This search aimed to find, among 14 crystals that contain sodium, one whose effective electron mass came within 0.01 mₑ of 0.11 mₑ. Each candidate was calculated in turn with rSCAN using GPAW 26.7.0.

For each candidate, the band gap from earlier calculations is collected in the table below.

```
candidate,band gap (eV)
NaBr (rock salt),4.918
Na2TeBr6 (Fm-3m),2.002
NaLiS (half-Heusler),3.666
Na2BrCl (P4/mmm),5.337
Na4Br3Cl (Pm-3m),5.123
Na4BrCl3 (Pm-3m),5.618
NaAgIBr (R3m),2.505
Na2Zn3Te4 (P-43m),1.380
Na3Sb (P6_3/mmc),0.841
NaAgBrCl (R3m),2.840
NaCl (rock salt),5.934
Na2PdC2 (P-3m1),0.995
NaLi7O4 (P-43m),5.180
NaLi3I4 (Pm-3m),4.748
```

Among crystals that contain sodium, earlier results had shown that a larger band gap was mostly accompanied by a larger effective electron mass. I used this to choose the next candidate.

1. The first candidate was Na2BrCl, whose effective electron mass came out as 0.36 mₑ.
2. To bring the value down, the search moved to a smaller band gap: Na2TeBr6, with 2.002 eV, gave 0.37 mₑ.
3. Against the rule of thumb, the result for Na2TeBr6 lay further from the target than before. The band gap therefore did not account for everything, and the search proceeded. As the result lay above the target, Na2PdC2 was taken next for its smaller band gap of 0.995 eV, and it gave 0.23 mₑ.
4. The value exceeded the target, and Na3Sb, whose band gap of 0.841 eV was smaller, was calculated next. It gave 0.11 mₑ.

With this result the crystal being looked for had been found, after four runs.